We look for the biaxial strain in the (001) plane that brings the volume per atom of HfTiO4 (P-42_1m) to 11.573 Å³, within 0.030 Å³, using PET-MAD-S 1.6 calculations in UPET 0.3.1. We can compute the crystal only at -1.6, -0.8, 0, +0.8 and +1.6 %.

The first run, at 0 %, gives 11.460 Å³.

The value so far is too low. Since stretching a crystal usually gives it more volume, the next run moves to +0.8 %, which gives 11.587 Å³.

That meets the target of 11.573 Å³ within the tolerance, so no further runs are needed.